## Which of the crystals of three elements meets a set Debye temperature

Among 9 crystals of three elements, we look for a Debye temperature of 244.64 K within 20.00 K. Candidates are run one after another with PET-MAD-S 1.6 in UPET 0.3.1. From earlier calculations, the mean nearest-neighbour distance of every candidate is already known:

| candidate | structure | mean nearest-neighbour distance (Å) |
|---|---|---|
| CuScO2 | R-3m | 1.8961 |
| Cu2PtRh | P4mm | 2.5576 |
| K4CdSb2 | R-3m | 3.1870 |
| AlGaBi2 | P-4m2 | 2.7554 |
| LiSrH3 | cubic perovskite | 2.0581 |
| Sb2Te2Se | P2_1/m | 2.8857 |
| Sc3InC | Pm-3m | 2.4579 |
| TaNbB2 | P4/mmm | 2.3077 |
| Y3AlP4 | Pm-3m | 2.7987 |

Among crystals of three elements, a larger mean nearest-neighbour distance has mostly gone with a lower Debye temperature in earlier results, and the search uses this as a guide.

First up is Y3AlP4: 418.83 K.

Too high. Moving to a larger mean nearest-neighbour distance, we try K4CdSb2 (3.1870 Å) and get 130.25 K.

A straight line through the last two results puts the target at a mean nearest-neighbour distance of about 3.0331 Å. Of the candidates left, Sb2Te2Se comes nearest with 2.8857 Å, and it gives 154.01 K.

A mean nearest-neighbour distance between 2.7987 Å and 2.8857 Å is what the results so far and the search rule ask for. None of the untried candidates has one, so the search closes without a hit. The nearest value was 154.01 K, for Sb2Te2Se.